Finding the biaxial strain in the (001) plane that gives BaSrZr2O6 (P4/mmm) a target minimum direct gap

At which biaxial strain in the (001) plane does the minimum direct gap of BaSrZr2O6 (P4/mmm) reach 3.24 eV, within 0.01 eV? Calculations with PBEsol in VASP 6.6.1 answer this. Calculations are available only at the following settings: 0, +1, +2 and +3 %.

We start at 0 % and obtain 3.46 eV. Starting at an extreme setting gave a value above the target. The remaining candidates therefore all lie on one side, and +1 % is tried next. The result is 3.38 eV.

A straight line through the last two runs reaches the target at about +2.7 %. The nearest available setting is +3 %, which gives 3.24 eV. With this value inside the tolerance, no further runs are needed.

Each run mentioned so far appears in the table below, listed in the order of calculation.

```
strain (%)  minimum direct gap (eV)
0                              3.46
1                              3.38
3                              3.24
```